**A search of crystals that contain zirconium for a given entropy at 298 K**

Which of 11 crystals that contain zirconium has an entropy at 298 K of 20.92 J/(K·mol of atoms), within 0.80 J/(K·mol of atoms)? To find out, the entropy at 298 K was calculated for one candidate after another with PBEsol in VASP 6.6.1. Earlier calculations give the mean nearest-neighbour distance for every candidate, as shown in the following table.

<table>
<tr><th>candidate</th><th>mean nearest-neighbour distance (Å)</th></tr>
<tr><td>ZrNi (Cmcm)</td><td>2.6176</td></tr>
<tr><td>ZrPdSn (half-Heusler)</td><td>2.7321</td></tr>
<tr><td>ZrTi3O8 (C222)</td><td>1.9385</td></tr>
<tr><td>Zr2TiB6 (R-3m)</td><td>2.0081</td></tr>
<tr><td>ZrPt3 (Cu3Au type)</td><td>2.8261</td></tr>
<tr><td>ZrWC2 (P-6m2)</td><td>2.2330</td></tr>
<tr><td>ZrInNi2 (Heusler)</td><td>2.6983</td></tr>
<tr><td>ZrZn (CsCl type)</td><td>2.8528</td></tr>
<tr><td>ZrTiC (R3m)</td><td>2.1678</td></tr>
<tr><td>Zr3Sn (Pm-3n)</td><td>2.8670</td></tr>
<tr><td>ZrHfN2 (P4/mmm)</td><td>2.2595</td></tr>
</table>

Among crystals that contain zirconium, previous results show that the entropy at 298 K is mostly higher where the mean nearest-neighbour distance is larger, so the choice was guided by the mean nearest-neighbour distance. I began with ZrNi, which gives 34.59 J/(K·mol of atoms). Since the result is too high, I moved to ZrWC2, whose mean nearest-neighbour distance is smaller at 2.2330 Å, and this gives 17.98 J/(K·mol of atoms). A linear estimate based on the last two results suggests a mean nearest-neighbour distance of about 2.3011 Å. Of the remaining crystals, ZrHfN2 (2.2595 Å) lies nearest to this, and its result is 20.40 J/(K·mol of atoms). Since this is within the tolerance, the search ended here with the crystal that was being looked for, having needed three runs.